The question was which of 11 crystals of space group Cm would reach a maximum zone-centre phonon frequency without LO shift of 155 cm⁻¹, to within 20 cm⁻¹. To answer it, the maximum zone-centre phonon frequency without LO shift was calculated for one candidate after another with MACE-MPA-0+D3(BJ), using MACE. Before the search began, the mean atomic mass of each candidate was known. It is given below.

<table>
<tr><th>candidate</th><th>mean atomic mass (u)</th></tr>
<tr><td>LiSbSe2</td><td>71.66</td></tr>
<tr><td>CdGe2SnN4</td><td>54.05</td></tr>
<tr><td>Al3Ga3P5N</td><td>38.25</td></tr>
<tr><td>Hf4Se7S</td><td>108.23</td></tr>
<tr><td>NaLaZr2O6</td><td>44.03</td></tr>
<tr><td>LiPSe2</td><td>48.96</td></tr>
<tr><td>Y7AlN8</td><td>47.59</td></tr>
<tr><td>MgZnCd2Te4</td><td>103.11</td></tr>
<tr><td>Bi4TeSe4O</td><td>129.54</td></tr>
<tr><td>Bi3SbTe5Se</td><td>146.57</td></tr>
<tr><td>LiAsSe2</td><td>59.95</td></tr>
</table>

Earlier results for crystals of space group Cm showed that those with a higher mean atomic mass mostly had a lower maximum zone-centre phonon frequency without LO shift, and this was used to guide the choice of candidates. The first calculation was for MgZnCd2Te4, and the result was 249 cm⁻¹. Because the result was too high, the search turned to a higher mean atomic mass. Hf4Se7S, with a mean atomic mass of 108.23 u, gave 290 cm⁻¹. For Hf4Se7S, the result went the wrong way, against the rule of thumb. The mean atomic mass was therefore not the whole story, and the search continued. Because the result was too high, the search turned to a higher mean atomic mass. Bi4TeSe4O, with a mean atomic mass of 129.54 u, gave 348 cm⁻¹. Against the rule of thumb, Bi4TeSe4O took the result further from the target. The mean atomic mass was clearly not the only thing that counted, and the search went on. Because the result was too high, the search turned to a higher mean atomic mass. Bi3SbTe5Se, with a mean atomic mass of 146.57 u, gave 167 cm⁻¹. This crystal was therefore the one sought, found after four runs.